Among 10 crystals that contain nitrogen, we look for a band gap of 4.085 eV within 0.200 eV, computing each candidate with HSE06 in VASP. The structures come from a prior relaxation with r2SCAN.

The following table gives the known mean atomic mass of each candidate:

| candidate | mean atomic mass (u) |
|---|---|
| LaSc3N4 (P-43m) | 41.2 |
| AlB4N5 (R3m) | 14.0 |
| Pt2PN3 (P2_1) | 77.2 |
| Sc2Al2InN5 (C2/c) | 32.9 |
| YSc2AlN4 (Pmm2) | 32.7 |
| AlBSbN (P3m1) | 43.4 |
| Ba3AgN (P6_3/mmc) | 106.8 |
| ScN (zinc blende) | 29.5 |
| SiGe5N8 (Pm) | 35.9 |
| Mg2CrMoN4 (P-3m1) | 31.6 |

Among crystals that contain nitrogen, a higher mean atomic mass has mostly gone together with a smaller band gap in earlier results, and the search makes use of this.

The search opens with Sc2Al2InN5. Its band gap is 2.801 eV. To raise the result, we pick AlB4N5, whose mean atomic mass is lower at 14.0 u. The calculation gives 4.231 eV. This crystal matches the target of 4.085 eV, and the search stops after two runs.